Search over biaxial strain in the (110) plane for TaAgO3 (Fd-3m): the mean nearest-neighbour distance should come to 2.1151 Å within 0.0020 Å. Calculations: MACE-MPA-0, MACE 0.3.16. The available settings are -2.4, -1.2, 0, +1.2 and +2.4 %, and no runs can be made at other values.

The first run, at 0 %, gives 2.1303 Å. Current value: too high. It is known that stretching a crystal usually moves its atoms apart. This points to -1.2 % as the next setting, and it gives 2.1137 Å. This is within the tolerance, so the search ends. Interpolated, the setting for exactly 2.1151 Å is about -1.10 %.